Which of 10 films with (11-20) faces has a surface energy of 1.33 J/m², within 0.04 J/m², was determined by calculating the surface energy of the candidates one by one with MACE-MPA-0+D3(BJ) in MACE. Earlier calculations provide the mean nearest-neighbour distance for every candidate. These values are given below.

```
candidate	crystal structure	film	mean nearest-neighbour distance (Å)
GaAlN2(11-20)	P3m1	7.9 Å	1.868
InGaZnO4(11-20)	R3m	8.2 Å	1.968
Zn3Cd2Se2S3(11-20)	R3m	8.0 Å	2.371
SrMg2CO(11-20)	P3m1	5.6 Å	2.192
Al3InSb3As(11-20)	R3m	13.0 Å	2.578
LiNbO3(11-20)	R3c	10.4 Å	1.901
ZnGeN2(11-20)	R3m	8.0 Å	1.862
In4AsP3(11-20)	R3m	10.5 Å	2.542
MgZnPI(11-20)	P3m1	4.3 Å	2.376
MnCdSe2(11-20)	R3m	4.3 Å	2.515
```

Earlier results for films with (11-20) faces show that those with a larger mean nearest-neighbour distance mostly have a lower surface energy. This trend was used to guide the choice of candidates.

The first candidate was Al3InSb3As(11-20), for which a surface energy of 0.89 J/m² was obtained. A crystal with a smaller mean nearest-neighbour distance was required, since the result was too low. For Zn3Cd2Se2S3(11-20), with 2.371 Å, the calculation yielded 0.51 J/m². The value for Zn3Cd2Se2S3(11-20) runs against the assumed trend and lies further from the target, which shows that more than the mean nearest-neighbour distance is involved. Further candidates were considered. A crystal with a smaller mean nearest-neighbour distance was required, since the result was too low. For InGaZnO4(11-20), with 1.968 Å, the calculation yielded 1.31 J/m². Agreement within the tolerance was thereby obtained, and the search among the crystals was ended after three runs.